We look for the pressure at which the elastic constant C44 of BP (zinc blende) reaches 203.9 GPa, within 2.0 GPa, and answer this with PBEsol calculations in Quantum ESPRESSO 7.5. We restrict the search to 0, 5, 10 and 20 GPa, since the setup allows runs at these settings only.

We start at 0 GPa and get 187.6 GPa.

At the outermost setting the first run gives a value that is too low. The remaining candidates all lie on one side, and the next run, with 10 GPa, gives 205.0 GPa.

The value is close enough to 203.9 GPa, so no further runs follow.

By interpolation, the setting for exactly 203.9 GPa is about 9.37 GPa.